## A worked search through crystals that contain platinum for a given elastic constant C11

Among 12 crystals that contain platinum, the one with an elastic constant C11 of 281.65 GPa is to be found, to within 9.00 GPa. The candidates are calculated one at a time in MACE 0.3.16 with MACE-MPA-0.

The volume per atom of each candidate is known from earlier calculations and is listed in the following table.

| candidate | structure | volume per atom (Å³) |
|---|---|---|
| NiPtS2 | P-3m1 | 15.1 |
| Al7NiPt2Ru4 | P4mm | 13.6 |
| Fe3Ni3Pt2 | P4mm | 12.7 |
| GaInPt4 | P-6m2 | 16.3 |
| Fe2Co3Pt3 | R3m | 13.4 |
| CoAuPtSn | F-43m | 16.8 |
| FeCoPt | P3m1 | 13.2 |
| CuPtS2 | P-3m1 | 16.0 |
| FeCoNiPt | P4/mmm | 12.7 |
| Pt3P2Se2 | I2_13 | 22.9 |
| Ni2Pt2IrSi4 | P3m1 | 15.0 |
| Al2Pt9Ge | P4/mmm | 15.2 |

From earlier results it is known that, for crystals that contain platinum, the elastic constant C11 is mostly lower when the volume per atom is larger. This rule, which is limited to crystals that contain platinum, is followed here. The first candidate is Fe2Co3Pt3, for which an elastic constant C11 of 343.99 GPa is obtained. The value is too high. The next candidate is therefore Al2Pt9Ge, whose volume per atom of 15.2 Å³ is larger, and 296.98 GPa is found for it. The next candidate is chosen with a straight line through the last two results, which meets the target at a volume per atom of about 15.8 Å³. This is closest to CuPtS2 (16.0 Å³), which gives 76.81 GPa. Here a search is seen to end without a result. The guiding rule and the values obtained so far suggest that the wanted volume per atom lies between 15.2 Å³ and 16.0 Å³. However, no remaining candidate has a volume per atom in this window, so no further run is made. The closest value, 296.98 GPa, belongs to Al2Pt9Ge.